ZrPbS (P4/nmm): finding the pressure that gives a chosen lattice parameter c

For ZrPbS (P4/nmm), the aim is a lattice parameter c of 8.0639 Å within 0.0020 Å. The pressure is varied, and each setting is calculated with SevenNet-l3i5 in SevenNet. Only the settings 0, 0.5, 1 and 1.5 GPa were available for the runs.

The initial setting is 0 GPa, and it gives 8.1030 Å. With the value too high, the choice of the next setting follows from the fact that pressure usually shortens the lattice parameters. Accordingly, 1 GPa is tried next, and it yields 8.0759 Å. Drawing a straight line through the two most recent points gives roughly 1.44 GPa for the target. The closest setting we can use is 1.5 GPa, and it yields 8.0632 Å. This is within the tolerance, and the search ends with three runs in total.

All runs discussed so far are summarized in the following table, listed in the sequence in which they were carried out.

```
pressure (GPa)	c (Å)
0	8.1030
1	8.0759
1.5	8.0632
```